Screening films that contain germanium for a target electron affinity

I want to find, among 10 films that contain germanium, one with an electron affinity of 3.743 eV, within 0.030 eV. I compute the candidates one after another with r2SCAN in the unnamed plane-wave code. The geometries had been relaxed with PBEsol before I ran these calculations.

The table below lists the band gap of each candidate, taken from earlier calculations.

```
candidate          crystal structure                    film  band gap (eV)
Ge2BiSbTe5(010)                   Cm                   6.1 Å           0.75
Ge4Sn2Te3Se3(010)                 Cm                   6.3 Å           0.64
SiGe2Sn(11-20)                  P3m1         6.2 Å, H-capped           2.10
GeSnSb2Te5(010)                   Cm                   6.1 Å           0.62
Si4Ge3SnC2(010)                   Cm                   3.6 Å           1.04
CaCdGeP2(11-20)               P6_3mc                   4.0 Å           0.67
GeTe(001)                     P4/nmm                  13.3 Å           0.51
Zn2CuGeO4(110)                     –  8 Å, Ge at the surface           1.04
ZnBeGeSnP4(100)                  I-4                  13.5 Å           0.22
Si3GeSnC3(11-20)                 R3m                   6.7 Å           0.40
```

Earlier results for films that contain germanium show that those with a larger band gap mostly have a smaller electron affinity. I use this to guide the choice of the next candidate.

Run 1: GeTe(001), with an electron affinity of 4.091 eV.

With the result above the target, I go to a larger band gap and calculate Ge2BiSbTe5(010) (0.75 eV). It gives 3.760 eV.

This crystal is the one I was looking for, so the search ends here.